Finding the pressure that gives V2Sb2P3Cl3 (Pmm2) a target maximum atomic spin moment

Here we search for the pressure that brings the maximum atomic spin moment of V2Sb2P3Cl3 (Pmm2) to 1.64 μB within 0.01 μB, using PBEsol in GPAW. Only 0, 0.5, 1, 1.5 and 2 GPa can be chosen as settings for a run.

At 1.5 GPa, the starting point, the result is 1.52 μB.

The value is below the target, but one run does not show the direction. So we try 1 GPa, which gives 1.56 μB.

A linear estimate from the last two runs puts the target near 0.00 GPa. We run at 0 GPa, the closest available setting, and get 1.64 μB.

Since this lies within the tolerance, we stop here.